We look for a crystal with a longitudinal speed of sound of 6.77 km/s, within 0.10 km/s. There are 12 crystals that contain lutetium to choose from. Each candidate is calculated on its own, with PBEsol in VASP. Here is the volume per atom for each candidate, taken from earlier calculations.

| candidate | volume per atom (Å³) |
|---|---|
| La2LuScO6 (P-6m2) | 15.3 |
| LuTlTe2 (R-3m) | 32.0 |
| LuYSi2O7 (C2) | 12.6 |
| LuPtSb (half-Heusler) | 22.4 |
| Lu2Si2O7 (C2/m) | 12.3 |
| LuPd2Si2 (I4/mmm) | 16.3 |
| LuRu2Si2 (I4/mmm) | 15.9 |
| LuYNi2Sb2 (P-4m2) | 20.1 |
| LuScO3 (P2_1/m) | 11.8 |
| LuScAlInO6 (R3) | 11.5 |
| LuNi2Si2 (I4/mmm) | 14.1 |
| LuZr2B6 (R-3m) | 10.3 |

For crystals that contain lutetium, earlier results show that a larger volume per atom mostly goes with a lower longitudinal speed of sound. We use this to pick the next candidate.

First we calculate LuPd2Si2. Its longitudinal speed of sound is 4.90 km/s. Too low. We move to a smaller volume per atom and choose LuZr2B6, whose volume per atom is 10.3 Å³. The result is 8.41 km/s. From the last two points, a straight line suggests a volume per atom near 13.1 Å³. We take LuYSi2O7, which has 12.6 Å³. The result is 6.73 km/s. This is the crystal we were looking for.